Which share of Pt replaced by Ag gives BaPt5 (P6/mmm) a lattice parameter c of 4.3591 Å? We accept any result within 0.0030 Å. To find out, we run PBE calculations in VASP. Only the following settings can be chosen for a run: 0, 3.33, 6.67 and 10 %.

Our starting point is 6.67 %. There the calculation gives 4.3857 Å. We are too high. A single run cannot show the right direction. The second run, at 3.33 %, gives 4.3665 Å.

The result got closer to the target. It still has not reached it. We go on to 0 % and get 4.3536 Å. The search ends without a match. The target is 4.3591 Å. It lies between the results for 0 % and 3.33 %, which are neighbouring settings. Neither result is within the tolerance. 0 % comes closest, with 4.3536 Å. By linear interpolation, the target would be reached at about 1.4 %.

Here are all the runs from this text, one per row, in the order they were made.

```
share replaced (%)   c (Å)
6.67                4.3857
3.33                4.3665
0                   4.3536
```